To find at which strain along [111] under uniaxial stress the volume per atom of KH (rock salt) comes to 22.395 Å³, within 0.020 Å³, we ran calculations with MACE-MPA-0 in MACE. Only the settings -2, -1, 0, +1 and +2 % can be used for the calculations.

At 0 %, the first calculation gives 22.588 Å³. With the result too high, the choice of the next setting follows from the fact that stretching a crystal usually gives it more volume. Running -1 % gives 22.489 Å³.

A linear estimate from the last two runs puts the target at about -1.9 %. We run the nearest available setting, -2 %, and get 22.392 Å³. That is within the accepted range of the target, so the search finishes here.

The following table gives each run in turn, in the same order as the calculations were done.

```
strain (%)  volume per atom (Å³)
0                         22.588
-1                        22.489
-2                        22.392
```